Target: surface energy of 0.20 J/m², tolerance 0.04 J/m². Candidates: 9 films that contain zinc. Method: SevenNet-0. Program: SevenNet. Calculations are made one candidate at a time.

The mean nearest-neighbour distance of each candidate, known from earlier calculations, is listed below.

| candidate | crystal structure | film | mean nearest-neighbour distance (Å) |
|---|---|---|---|
| MgZnTe2(11-20) | R3m | 4.4 Å | 2.648 |
| ZnGaAu(10-10) | P-62m | 18.8 Å | 2.676 |
| ZnGeO3(100) | Pnma | 10.1 Å | 1.900 |
| Zn2GaNO2(100) | Cmc2_1 | 9.6 Å | 1.936 |
| Mg5ZnO6(010) | Cmmm | 12.7 Å | 2.117 |
| ZnSiN2(11-20) | R3m | 4.6 Å | 1.756 |
| ZnSb2O6(001) | P4_2/mnm | 18.7 Å | 1.992 |
| MgZn2O3(010) | Imm2 | 19.4 Å | 1.974 |
| Zn2TeSe(11-20) | P3m1 | 4.2 Å | 2.457 |

In earlier results for films that contain zinc, crystals with a larger mean nearest-neighbour distance mostly had a lower surface energy, and this is used to direct the search.

Starting with ZnSb2O6(001), the calculation yields a surface energy of 1.73 J/m².

To lower the result, MgZnTe2(11-20) is chosen, whose mean nearest-neighbour distance is larger (2.648 Å). Its value is 0.20 J/m².

The result agrees with the target of 0.20 J/m² within the tolerance. This crystal is therefore the one sought, found after two runs.